# Finding the biaxial strain in the (0001) plane that gives WMoTe2Se2 (P-6m2) the wanted minimum direct gap

This memo records a search for the biaxial strain in the (0001) plane at which WMoTe2Se2 (P-6m2) reaches a minimum direct gap of 0.60 eV, give or take 0.01 eV. All runs use PBE+D3(BJ) in VASP. Runs are available only at -0.5, 0, +0.5 and +1 %.

At 0 % the result is 0.54 eV. This is below the target, but one run alone does not show the trend. The second run, at +1 %, gives 0.43 eV.

From the last two runs, a linear estimate points to about -0.55 %, so I chose -0.5 % as the nearest available setting. It gives 0.60 eV. That is within tolerance, so I stopped there.

For reference, I have collected all runs in the table that follows, in the order in which they were made.

```
strain (%)	minimum direct gap (eV)
0	0.54
1	0.43
-0.5	0.60
```